# A target effective electron mass among crystals that contain aluminium

The task was to identify, among 8 crystals that contain aluminium, a crystal with an effective electron mass of 0.30 mₑ ± 0.01 mₑ. I calculated candidates one by one using LDA in FLEUR MaX-R8.1. Before these calculations, I relaxed all structures with PBE+D3(BJ).

For each candidate, the minimum direct gap from earlier calculations is as follows.

| candidate | structure | minimum direct gap (eV) |
|---|---|---|
| Al2SeS | R3m | 2.222 |
| AlCl3 | C2/m | 4.969 |
| AlBAsN | P-6m2 | 0.845 |
| MgAl2Se2S2 | R-3m | 2.095 |
| AlInO3 | R3m | 0.657 |
| LaAlTe3 | P3m1 | 0.460 |
| AlGaO3 | R3m | 1.863 |
| YAlO3 | P3m1 | 2.985 |

To choose among the candidates, I rely on earlier results for crystals that contain aluminium, which show that those with a larger minimum direct gap mostly have a larger effective electron mass.

1. I began with Al2SeS, whose effective electron mass I calculated as 0.44 mₑ.
2. Since the value exceeds the target, I took AlGaO3, whose minimum direct gap is smaller at 1.863 eV. The result was 0.30 mₑ.

This crystal is the one I was looking for.